Goal: a minimum direct gap of 1.009 eV, within 0.070 eV, among 12 crystals of space group P3m1 that contain selenium. Candidates are calculated singly with r2SCAN+rVV10 in the unnamed plane-wave code.

Before the search, the formation energy of each candidate is known from previous calculations, as listed below.

```
candidate    formation energy (eV/atom)
Al4Se3S                           -0.87
Mo2Te3Se                          -0.40
Al4TeSe2S                         -0.74
Ga2GeSb2Se7                       -0.35
Bi5SbTe7Se2                       -0.28
MoSeS                             -0.90
Zn2TeSe                           -0.64
In4Se3S                           -0.67
GaGeBi3Se7                        -0.38
Hf2SeS3                           -1.80
SbAs5Te7Se2                       -0.02
Pt4SeS3O4                         -0.47
```

Among crystals of space group P3m1 that contain selenium, a higher formation energy mostly goes with a smaller minimum direct gap, as earlier results show. The search uses this to pick candidates. Starting with Al4Se3S, the minimum direct gap comes out as 2.719 eV. Too high, so we move to a higher formation energy. For Bi5SbTe7Se2, with -0.28 eV/atom, the result is 0.214 eV. The linear estimate from the last two results places the target near a formation energy of -0.47 eV/atom. The closest candidate left is Pt4SeS3O4 (-0.47 eV/atom), which yields 0.961 eV. This crystal is the one sought, and the search ends.